Selecting a crystal from crystals that contain bismuth by its Fermi velocity

Using PBE in CP2K, I calculate the Fermi velocity of 12 crystals that contain bismuth one at a time until one reaches 7.470 ×10⁵ m/s within 0.300 ×10⁵ m/s. I took the structures from an earlier relaxation with PBEsol. The table below lists the mean atomic mass of each candidate, which is already known.

```
candidate              mean atomic mass (u)
MgNiBi (half-Heusler)                 97.33
Y2BiSb (R-3m)                        127.14
InBi (CsCl type)                     161.90
La2BiSb (R-3m)                       152.14
Zr2GaBi (Amm2)                       115.29
MnCrBiP (P3m1)                        86.72
Lu2BiP (R-3m)                        147.47
InBi (Immm)                          161.90
Lu2BiSb (R-3m)                       170.17
NiBi (NiAs type)                     133.84
GaBi (P4/nmm)                        139.35
MgMnBi (half-Heusler)                 96.07
```

For crystals that contain bismuth, earlier results link a higher mean atomic mass to a higher Fermi velocity in most cases. I pick candidates with this in mind.

The search begins with MgMnBi. Its Fermi velocity is 3.122 ×10⁵ m/s. Since this falls short, the next candidate should have a higher mean atomic mass. I choose NiBi, at 133.84 u, and get 6.248 ×10⁵ m/s. Linear estimate from the last two runs: a mean atomic mass of about 148.60 u. Of those left, Lu2BiP (147.47 u) is nearest and gives 5.640 ×10⁵ m/s. The rule of thumb fails for Lu2BiP: its result is further from the target. So the mean atomic mass does not settle it, and I keep searching. Since the result is below the target, the next candidate was Lu2BiSb, with a higher mean atomic mass of 170.17 u. This gave 7.730 ×10⁵ m/s. The result lies within the tolerance, so this crystal is the one sought.